Target volume per atom of MgZn2O3 (P3m1): scan over biaxial strain in the (0001) plane

At which biaxial strain in the (0001) plane does the volume per atom of MgZn2O3 (P3m1) come to 11.847 Å³, within 0.020 Å³? Runs with PBEsol in GPAW were made to find out. No runs were possible between or beyond the listed settings, which were -3, -2, -1 and 0 %.

A first run at -2 % gave 11.605 Å³.
The value so far was too low. Since stretching a crystal usually gives it more volume, the next run used -1 %, which gave 11.727 Å³.
A straight line through the last two runs reached the target at about 0.0 %. The nearest setting available, 0 %, gave 11.840 Å³.
With this the target was reached within the tolerance. The search took three runs in total.